Finding the biaxial strain in the (0001) plane that gives Co3Cu (P-6m2) a chosen Fermi velocity

The Fermi velocity of Co3Cu (P-6m2) is to be brought to 2.708 ×10⁵ m/s, within 0.004 ×10⁵ m/s, by a suitable choice of biaxial strain in the (0001) plane. The calculations use PBEsol in SIESTA. Runs are possible at -1.6, -0.8, 0, +0.8 and +1.6 %, and not at any setting in between.

Starting at −1.6 %, the calculation gives 2.792 ×10⁵ m/s. The first run used a setting at one end of the available range, and its result was too high. Only settings on one side of it remain, so the next run uses −0.8 %, which gives 2.762 ×10⁵ m/s. A straight line through the last two runs reaches the target at about +0.64 %. The nearest available setting is +0.8 %, which gives 2.716 ×10⁵ m/s. The value moved toward the target without reaching it. Going further, to +1.6 %, gives 2.695 ×10⁵ m/s. Neither of the adjacent settings +0.8 % and +1.6 % gives a result within the tolerance, although the target of 2.708 ×10⁵ m/s lies between them. The nearer one is +0.8 %, with 2.716 ×10⁵ m/s. If the result varied linearly between them, the target would be reached at about +1.10 %.